### Tuning the mean nearest-neighbour distance of BaZrAl2O6 (R32) through the pressure

The aim of this part of the work was to locate the pressure for which the mean nearest-neighbour distance of BaZrAl2O6 (R32) equals 1.983 Å within a tolerance of 0.001 Å. The calculations were carried out with PBEsol in the unnamed plane-wave code. Since runs are possible only at 0, 2, 4 and 6 GPa, the answer is restricted to these values.

An initial calculation at 6 GPa yields 1.972 Å.

It is known that pressure usually brings the atoms closer together. As the current result was too low, this pointed to 4 GPa as the next setting, and the run there gave 1.978 Å.

A straight line through the last two results reaches the target at about 2.3 GPa. The nearest available setting is 2 GPa, which gives 1.984 Å.

The result is thus within the tolerance, and the search concluded after three runs in total.

The following table reports each of these runs in turn, following the order in which they were performed.

```json
[
  {"pressure (GPa)": 6, "mean nearest-neighbour distance (Å)": 1.972},
  {"pressure (GPa)": 4, "mean nearest-neighbour distance (Å)": 1.978},
  {"pressure (GPa)": 2, "mean nearest-neighbour distance (Å)": 1.984}
]
```